# Determination of the strain along [100] under uniaxial stress at which Ta3Ir4MoSi4 (Pm) attains a specified maximum atomic spin moment

The maximum atomic spin moment of Ta3Ir4MoSi4 (Pm) is to be brought to 0.442 μB, within 0.001 μB, by adjusting the strain along [100] under uniaxial stress. Each run is a PBE calculation in PySCF. Results can be obtained at -3, -2, -1 and 0 % and at no other setting.

The initial run is made at 0 % and gives 0.444 μB. At the extreme setting used first, the value was too high. This leaves only the settings on one side to be tried. The run at -1 % gives 0.439 μB. No available setting meets the target. Settings -1 % and 0 % are adjacent and bracket 0.442 μB, yet both miss it by more than the tolerance. The nearer result, 0.444 μB, comes from 0 %, and a straight line between the two results crosses the target at roughly -0.4 %.